The minimum direct gap of crystals that contain indium and the search for a wanted value

Among 9 crystals that contain indium, the task is to identify a crystal whose minimum direct gap equals 1.3 eV within 0.1 eV. Each candidate in turn is calculated with r2SCAN0 in the unnamed code. Structural relaxation had been carried out with PBE before the properties were calculated.

The table below lists the candidates together with their mean atomic mass, which is already known.

<table>
<tr><th>candidate</th><th>structure</th><th>mean atomic mass (u)</th></tr>
<tr><td>In4SbAsP2</td><td>R3m</td><td>89.7</td></tr>
<tr><td>Ga5InN6</td><td>P3m1</td><td>45.6</td></tr>
<tr><td>Sc7InN8</td><td>C2/m</td><td>33.8</td></tr>
<tr><td>GaInSbP</td><td>R3m</td><td>84.3</td></tr>
<tr><td>InTlP2</td><td>R3m</td><td>95.3</td></tr>
<tr><td>InN</td><td>wurtzite</td><td>64.4</td></tr>
<tr><td>InBSbP</td><td>R3m</td><td>69.6</td></tr>
<tr><td>GaInSb2</td><td>P-4m2</td><td>107.0</td></tr>
<tr><td>AlInSbP</td><td>R3m</td><td>73.6</td></tr>
</table>

For crystals that contain indium, it is known from earlier results that the mean atomic mass and the minimum direct gap mostly move in opposite directions: those with a higher mean atomic mass tend to have a smaller minimum direct gap. This served as a guide in choosing.

For In4SbAsP2, the first candidate, the minimum direct gap is 0.5 eV. The value falls short of the target, and the search therefore moves to a lower mean atomic mass. For InBSbP, with a mean atomic mass of 69.6 u, the result is 1.9 eV. By a linear estimate from the last two runs, the target lies at a mean atomic mass of about 78.2 u. The calculation for the nearest remaining candidate, AlInSbP with 73.6 u, gives 1.5 eV. Since the result lies above the target, the next candidate should have a higher mean atomic mass. This is GaInSbP, with 84.3 u, and its calculation gives 1.3 eV. This value meets the target within the tolerance, so this crystal is the one being looked for.